The goal is to find, among 9 crystals of three elements, a crystal with a maximum zone-centre phonon frequency without LO shift of 315.09 cm⁻¹. A deviation of 20.00 cm⁻¹ is accepted. The maximum zone-centre phonon frequency without LO shift of each candidate is computed separately with PBE in VASP. The candidates and their volumes per atom, known from earlier calculations, are shown in the table below.

| candidate | structure | volume per atom (Å³) |
|---|---|---|
| LaLuSe3 | P2_1/m | 30.153 |
| MgZnO2 | P4/mmm | 9.913 |
| ScAl5N6 | R3 | 11.201 |
| TiFe2Pd | P4mm | 13.648 |
| CaZrO3 | P4mm | 14.547 |
| Mg2CdSe3 | P-3m1 | 21.858 |
| Si3Ge3N8 | R3 | 10.651 |
| Al2CS | R3m | 15.710 |
| NiRuSi2 | P4/mmm | 12.019 |

Among crystals of three elements, a larger volume per atom mostly goes with a lower maximum zone-centre phonon frequency without LO shift. The search uses this rule to choose the next candidate. We start with Si3Ge3N8. The calculation gives 881.93 cm⁻¹. This is too high. A crystal with a larger volume per atom is next: Mg2CdSe3, with 21.858 Å³. It gives 301.16 cm⁻¹. This crystal fulfils the target of 315.09 cm⁻¹. The search is complete.